Among 8 crystals that contain boron, we search for one with a volume per atom of 17.91 Å³ within 0.60 Å³. Candidates are computed one by one using r2SCAN in VASP. Below, the candidates are listed with their known mean atomic mass.

| candidate | structure | mean atomic mass (u) |
|---|---|---|
| Sc3Al3GaIn4BN12 | P3 | 38.49 |
| Al2Ga3BN6 | P3m1 | 29.83 |
| InCu2BO4 | I-4 | 39.59 |
| AlInB2Sb4 | P-4m2 | 81.31 |
| Y2B | R-3m | 62.87 |
| Sc3In4BN8 | P3m1 | 44.81 |
| B2TeC | I-42d | 40.31 |
| B2AsN | R3m | 27.64 |

The choice of candidates relies on a trend from earlier results for crystals that contain boron: a higher mean atomic mass mostly goes with a larger volume per atom.

The first candidate, Sc3Al3GaIn4BN12, gives a volume per atom of 12.63 Å³. A higher mean atomic mass is needed, and Sc3In4BN8 (44.81 u) is calculated next, returning 14.14 Å³. From a straight line through the two latest points, the target lies near a mean atomic mass of 60.59 u. We calculate Y2B, at 62.87 u, and obtain 26.59 Å³. The search concluded without a match. Based on the results obtained and the rule guiding the selection, the desired crystal should have a mean atomic mass between 44.81 u and 62.87 u, yet none of the remaining untried candidates falls within this range. The closest computed value, 14.14 Å³, was found for Sc3In4BN8.